# Finding a crystal with a given minimum direct gap among crystals that contain tin

The task: among 11 crystals that contain tin, find one with a minimum direct gap of 0.566 eV, give or take 0.050 eV. Each candidate is calculated separately with rVV10, using Quantum ESPRESSO. Here is the formation energy of each candidate, taken from earlier calculations.

```
candidate,formation energy (eV/atom)
Sn2SeS3 (P3m1),-0.443
SnBiSbTe4 (R3m),-0.209
GeSnBi4S8 (C2/m),-0.475
Sn4NClF4 (Cm),-1.556
Hf3SnS8 (P-3m1),-1.415
SnBiSbS4 (R3m),-0.475
GeSnBi4Te8 (C2/m),-0.213
Sn4TeSeS2 (Pm),-0.472
SnH22C16Br6N2F2 (P-1),-0.380
SnAs2H22C16Br6F2 (P-1),-0.299
SnPb2I6 (P-3m1),-0.959
```

Among crystals that contain tin, a higher formation energy has mostly gone with a smaller minimum direct gap in earlier results, which tells us where to look.

Our first calculation is for Sn4NClF4, and it gives a minimum direct gap of 1.725 eV. That's above the target. Next is GeSnBi4S8, whose formation energy is higher at -0.475 eV/atom, and it gives 0.577 eV. This crystal fits the target, and the search is done.